This problem asks for the share of In replaced by Al that brings the formation energy of ScInN2 (C2/m) to −1.6074 eV/atom, within 0.0400 eV/atom. Each run is an LDA calculation in GPAW 26.7.0. Runs are possible at 0, 33.3, 66.7 and 100 %, and at no intermediate or other setting.

At 33.3 %, the first calculation yields −1.3323 eV/atom. This exceeds the target. To learn which way to go, a second run is made at 0 %, which gives −1.1244 eV/atom. A linear estimate from the last two results places the target at about 77 %. The closest setting available, 66.7 %, gives −1.5796 eV/atom. The result agrees with the target of −1.6074 eV/atom within the tolerance, so the search is complete after three runs.